### Lattice parameter c of GaAlSb2 (Cm) as a function of share of Sb replaced by As, and where it meets the target

Using PBE in GPAW 26.7.0, I looked for the share of Sb replaced by As that brings the lattice parameter c of GaAlSb2 (Cm) to 7.3286 Å, to within 0.0300 Å. I should say that runs are possible at 0, 25, 50, 75 and 100 % and at nothing in between.

The first run was at 0 %, with a result of 7.6071 Å. The first run was at one end of the available settings, and its result came out too high. That leaves only the settings on one side, so the next run used 25 %, which gives 7.4733 Å. The linear estimate from the two latest runs is about 52 %. At 50 %, the nearest setting available, the result was 7.3239 Å. This result is close enough to 7.3286 Å, so no further runs are needed. The search took three runs in total.

I have collected all of these runs in the table below, kept in the order in which they were made.

| share replaced (%) | c (Å) |
|---|---|
| 0 | 7.6071 |
| 25 | 7.4733 |
| 50 | 7.3239 |